The task is to find the biaxial strain in the (001) plane at which Zr2TiPtSi4 (Pm) has a volume per atom of 16.835 Å³, within 0.020 Å³. For this, calculations are made with PET-MAD-S 1.6 in UPET. It should be kept in mind that runs are possible at -1, 0, +1 and +2 % and at no other settings.

The first run is made at 0 %, and a value of 16.802 Å³ is obtained. The result obtained so far is too low. This can be corrected by using the fact that stretching a crystal usually gives it more volume. On that basis +2 % is chosen, giving 16.886 Å³. A linear estimate from the last two runs puts the target at about +0.8 %. Since the nearest setting that can be used is +1 %, the next run is made there. It gives 16.882 Å³. The target of 16.835 Å³ lies between the results for the neighbouring settings 0 % and +1 %, but neither result is within the tolerance. No setting meets the target. The closest is 0 %, with 16.802 Å³. A straight line between the two results reaches the target at about +0.4 %.